Screening crystals that contain zinc by minimum direct gap

Among 12 crystals that contain zinc, we seek one whose minimum direct gap is 1.96 eV, to within 0.07 eV. Runs in VASP with rSCAN give the minimum direct gap candidate by candidate. All structures were relaxed with PBE before these calculations.

For every candidate, the mean atomic mass is known in advance:

```
candidate	structure	mean atomic mass (u)
Zn5Se2S3	R3m	58.1
ZnBeO2	P3m1	26.6
ZnCdSeS	Cm	72.2
ZnSn2Te2Se	P3m1	106.2
Mg2Zn3CdO6	P3m1	37.8
Mg2Zn3O5	R3m	32.5
MgZn5Te6	Cm	93.1
MgZnIn4O8	F-43m	48.4
Mg4Zn3O7	R-3m	29.0
Zn3PbTeSe2S	Pm	90.1
ZnSiN2	Pna2_1	30.4
MgZn2O3	P6_3mc	33.8
```

Earlier results on crystals that contain zinc guide the selection. Where the mean atomic mass is higher, the minimum direct gap is mostly smaller.

The candidate ZnSn2Te2Se goes first and gives 0.93 eV.

The result falls short of the target. We move to a lower mean atomic mass and pick Zn5Se2S3 (58.1 u), which gives 1.92 eV.

The target is met by Zn5Se2S3, at 1.92 eV.